**The elastic constant C11 of crystals of space group R3: locating a crystal with a wanted value**

Among 9 crystals of space group R3, the one with an elastic constant C11 of 310 GPa is to be found, to within 4 GPa. The candidates are calculated one at a time in the unnamed plane-wave code with PBEsol. For each candidate, the mean nearest-neighbour distance has been calculated before. The values are as follows.

```
candidate   mean nearest-neighbour distance (Å)
La2GaInO6                                 2.105
NaZr2BiO6                                 2.112
Sc2GaInO6                                 2.016
Mg2SiGeSe6                                2.504
ScCrFeCoO6                                1.938
Ni3SeO6                                   1.909
Y2GaInO6                                  2.073
LuGaO3                                    2.013
La2MgHfO6                                 2.119
```

Earlier results for crystals of space group R3 show that those with a larger mean nearest-neighbour distance mostly have a lower elastic constant C11. This is used to guide the choice of the next candidate.

1. The first candidate is ScCrFeCoO6, for which an elastic constant C11 of 354 GPa is obtained.
2. This result is too high, so a crystal with a larger mean nearest-neighbour distance is chosen next: Sc2GaInO6, whose mean nearest-neighbour distance is 2.016 Å. It gives 310 GPa.

The crystal that was sought has thus been found.